**Finding the pressure that gives HfSnO3 (cubic perovskite) the wanted minimum direct gap**

Our question is this: which pressure brings the minimum direct gap of HfSnO3 (cubic perovskite) to 3.424 eV, to within 0.006 eV? To find out, we run calculations with GLLB-SC in GPAW. A different method, PBEsol, was used earlier to relax the crystal structures. The available settings are 0, 3, 6 and 12 GPa, and runs can only be done at these values.

We start at 0 GPa and get 3.491 eV. Here is what we know so far: the first run used the end of the range, and its value is too high. The remaining settings all lie on one side of it. Trying 6 GPa next, we get 3.425 eV. This falls within the tolerance, so the search is finished.